**Selection of a crystal with a given ionisation energy from films that contain aluminium**

Among 13 films that contain aluminium, a crystal with an ionisation energy of 5.13 eV (tolerance 0.08 eV) is sought. Each candidate is calculated separately with PBE in Quantum ESPRESSO. Earlier calculations give the following values of band gap for the candidates.

```
candidate,crystal structure,film,band gap (eV)
AlInSbN3(100),–,"10 Å, Sb at the surface",1.8
HfAlN2F(11-20),P-6m2,8.3 Å,0.5
Al2Ga2InSb5(11-20),R3m,8.9 Å,0.8
Al2Ga3As5(11-20),R3m,8.1 Å,1.1
Al2AsP(100),P-4m2,9.9 Å,0.8
LaAl2BiO6(100),I-42m,8.1 Å,2.4
Al3Ga2As3P2(100),Imm2,8.0 Å,1.2
Al5In2N7(0001),–,"15 Å, In at the surface",0.4
Al3Ga2AsP4(11-20),R3m,7.9 Å,1.3
AlInO3(11-20),R3m,8.2 Å,1.5
Al3Ga2SbAs4(11-20),R3m,4.1 Å,1.7
Al3GaSb2P2(11-20),R3m,6.2 Å,0.2
Al2GaAsN2(100),P2_1,5.2 Å,1.5
```

The choice is guided by earlier results for films that contain aluminium: in these, the ionisation energy is mostly higher where the band gap is larger.

1. Starting with HfAlN2F(11-20), the calculation yields an ionisation energy of 3.96 eV.
2. To raise the result, Al3Ga2As3P2(100) is chosen, whose band gap is larger (1.2 eV). Its value is 5.35 eV.
3. The two most recent results, on a straight line, reach the target at a band gap of approximately 1.1 eV. Calculated next: Al2Ga3As5(11-20) (1.1 eV), with 5.12 eV.

The search is complete: the crystal sought has been identified after three runs.